### Finding the pressure that gives Hf3Ru3BiAsP (P-6) a wanted volume per atom

The aim is to find the pressure at which Hf3Ru3BiAsP (P-6) has a volume per atom of 16.083 Å³, to within 0.070 Å³. Runs are made with PBEsol in VASP. The available settings are 0, 2.5, 5 and 10 GPa. Runs at other values are not possible.

We start at 5 GPa and obtain 16.238 Å³.
The value so far is too high. Since pressure lowers the volume per atom, the next setting should lie on the side that corrects this, so the next run uses 10 GPa. It gives 15.875 Å³.
Settings 5 GPa and 10 GPa are neighbours, and their results bracket 16.083 Å³. Neither is close enough. The nearest result comes from 5 GPa (16.238 Å³). Linear interpolation puts the target near 7.1 GPa.